For MgZnO2 (R3m), at which biaxial strain in the (0001) plane does the volume per atom come to 11.984 Å³ within 0.020 Å³? This is settled by PBEsol calculations in GPAW. Runs can only be done at -0.75, 0, +0.75 and +1.5 %. Nothing in between is available.

First run at -0.75 %: 11.749 Å³. 0 % was chosen next because stretching a crystal usually gives it more volume and the last value was too low. It comes out at 11.860 Å³. On a straight line through the last two results, the target would lie at about +0.84 %. The nearest setting to hand is +0.75 %. It gives 11.971 Å³. That is near enough to 11.984 Å³. Search finished after three runs.